Finding the share of Au replaced by Pd that gives Au (fcc) a chosen mean nearest-neighbour distance

For Au (fcc), a mean nearest-neighbour distance of 2.7647 Å is targeted, with a tolerance of 0.0080 Å. The share of Au replaced by Pd is varied, and each setting is calculated with r2SCAN in the unnamed code. The calculations are available only at the following settings: 0, 25, 50, 75 and 100 %.

The search begins at 50 %, which gives 2.8312 Å. The result lies above the target. To find the direction, a second run follows at 0 %, giving 2.9154 Å. Following a straight line through the two latest results, the target should lie near 89 %. The run is made at 100 % and yields 2.7628 Å. This result lies within the tolerance, so the search ends here.

For reference, the following table gathers the runs in their original order.

| share replaced (%) | mean nearest-neighbour distance (Å) |
|---|---|
| 50 | 2.8312 |
| 0 | 2.9154 |
| 100 | 2.7628 |